Target: a volume per atom of 21.28 Å³ for Cs2HgBiF6 (Fm-3m), tolerance 0.09 Å³. Variable: pressure. Calculations: PBEsol in GPAW. Runs are available only at the following settings: 0, 1, 2, 3 and 4 GPa.

The first run, at 0 GPa, gives 21.91 Å³. The current value is too high. Since pressure lowers the volume per atom, the next run uses 2 GPa. It gives 20.86 Å³.

A straight line through the last two runs reaches the target at about 1.2 GPa. The nearest available setting is 1 GPa, which gives 21.34 Å³. The result meets the target of 21.28 Å³ within tolerance. The search ends after three runs.